Which of 11 single layers that contain tellurium has an ionisation energy of 4.8 eV, within 0.1 eV? The ionisation energy is calculated with PBE in the unnamed plane-wave code, one candidate at a time. Listed below is the band gap for each candidate, taken from earlier calculations.

| candidate | band gap (eV) |
|---|---|
| InBiTe2Se | 0.5 |
| Bi4Te3S3 | 0.9 |
| HfTe2 | 0.0 |
| Sc4Te5Se | 0.4 |
| Sc2Sb2Te3SeS2 | 0.7 |
| HfTiGe2Te8 | 0.5 |
| Bi4Te3Se3 | 0.9 |
| Sc4Te4SeS | 0.4 |
| Bi4Te3O3 | 0.5 |
| BiSb3Te4Se2 | 0.7 |
| InSbTe2Se | 0.2 |

The choice is guided by earlier results for single layers that contain tellurium: where the band gap is larger, the ionisation energy is mostly higher too.

First up: Bi4Te3S3, with an ionisation energy of 5.8 eV. Too high. Turning to a smaller band gap, the next candidate is InSbTe2Se (0.2 eV), which gives 5.0 eV. Drawing a straight line through the last two points suggests a band gap of roughly 0.0 eV, so HfTe2 (0.0 eV) is next. It gives 4.8 eV. That matches the target of 4.8 eV, so this is the crystal the search was looking for. Total: three runs.